Searching among crystals that contain selenium for a crystal with a prescribed volume per atom

The task is to identify, among 11 crystals that contain selenium, a crystal whose volume per atom equals 15.946 Å³ within 0.300 Å³. Calculations are performed with HSE06+D3(BJ) in the unnamed plane-wave code for one candidate at a time. The following table lists the mean atomic mass of each candidate, which is already known.

| candidate | structure | mean atomic mass (u) |
|---|---|---|
| Ga2SeS | Cm | 62.62 |
| PH2SeC8F3 | P-1 | 17.67 |
| In2Se3 | Cmc2_1 | 93.31 |
| Hf3SeS5 | R3 | 86.08 |
| ZnGeSe3 | R-3 | 74.98 |
| Ga4SeS3 | Cm | 56.76 |
| ZnSiSe3 | R-3 | 66.08 |
| SeO2 | Aea2 | 36.99 |
| Zn2SiGeSe6 | R3 | 70.53 |
| La2SeCl2F2 | R-3m | 66.53 |
| Se3C4N5 | P-1 | 29.58 |

For crystals that contain selenium, earlier results indicate that a higher mean atomic mass mostly comes with a larger volume per atom, so the next candidate is picked accordingly. We begin with Ga2SeS, and the calculation gives 22.198 Å³. Because the last result is too high, we move to Se3C4N5, whose mean atomic mass of 29.58 u is lower. The calculation yields 14.350 Å³. From the last two results on a straight line, the target lies at about 36.30 u in mean atomic mass. The run on SeO2 (36.99 u) gives 16.143 Å³. This lies within the tolerance around the target of 15.946 Å³, so this crystal is the one sought, found after three runs.